We want a crystal with a change in volume per atom of 2.19 %, within 0.20 %, from a list of 11 point defects in crystals that contain tungsten. Method: r2SCAN+D3(BJ), program: VASP, one candidate per run. Below is the distance to the site's neighbours per candidate, as found in earlier calculations.

| candidate | crystal structure | defect | mean distance to neighbours (Å) |
|---|---|---|---|
| Nb2W2SeS7 | P3m1 | 4.76% Sb | 2.923 |
| W5Te4Se2S4 | Cm | 10% Sb | 2.715 |
| NbW2MoSe8 | P-6m2 | 25% Bi | 2.894 |
| W4TeSe6S | P3m1 | Br-doped, cell of 48 atoms | 2.643 |
| VWTe2S2 | P-6m2 | In-doped, cell of 24 atoms | 2.609 |
| W4Se3S5 | Cm | 25% Sb | 2.648 |
| WMo3Se3S5 | Pm | As-doped, cell of 24 atoms | 2.530 |
| TaWS4 | P-6m2 | 6.25% Sb | 2.771 |
| Nb2WMoS8 | Pmm2 | 12.5% Bi | 2.685 |
| WTeSe | P6_3mc | As-doped, cell of 24 atoms | 2.519 |
| WMoSe2S2 | Pm | 25% P | 2.402 |

Earlier results for point defects in crystals that contain tungsten show that those with a larger distance to the site's neighbours mostly have a larger change in volume per atom, which helps pick the next candidate.

Starting with NbW2MoSe8 with 25% Bi: 3.50 %. The last result is above the target, so the search moves to a smaller distance to the site's neighbours. TaWS4 with 6.25% Sb, with 2.771 Å, gives 2.22 %. That matches 2.19 % within the tolerance, so this is our crystal.